A worked search: volume per atom across crystals of space group Fmm2 that contain molybdenum

We have 8 crystals of space group Fmm2 that contain molybdenum. We want one with a volume per atom of 15.884 Å³, give or take 0.100 Å³. Each candidate is calculated in turn, using PET-OMAD-S in UPET 0.3.1. We already know the mean atomic mass for every candidate. Here it is:

| candidate | mean atomic mass (u) |
|---|---|
| NbWMo5 | 108.07 |
| W4Mo3 | 146.17 |
| W2MoSi5Ge | 75.19 |
| TaW2Mo2 | 148.11 |
| W2MoSi4Ge2 | 80.14 |
| NbWMo | 124.23 |
| TaWMo | 153.58 |
| NbWMoSi6 | 60.13 |

We can use a trend seen in crystals of space group Fmm2 that contain molybdenum. Those with a higher mean atomic mass mostly have a larger volume per atom.

We start with W2MoSi5Ge. The result is 13.589 Å³.

With the result below the target, the search moved to TaW2Mo2, whose mean atomic mass is higher at 148.11 u, and obtained 15.892 Å³.

This crystal is the one we were looking for.